# Density of YSc2N3 (I4/mmm) as a function of biaxial strain in the (001) plane

For YSc2N3 (I4/mmm), the biaxial strain in the (001) plane is sought at which the density equals 4.74 g/cm³, within 0.01 g/cm³. Calculations with rev-vdW-DF2, carried out in CP2K, provide the answer. Only the settings 0, +0.8, +1.6 and +2.4 % are accessible to calculation.

The first run, at 0 %, gives 4.86 g/cm³. The value obtained so far is too high. Since stretching a crystal usually lowers its density, the next run is made at +1.6 %, which gives 4.74 g/cm³. This value lies within the tolerance, so no further runs are needed.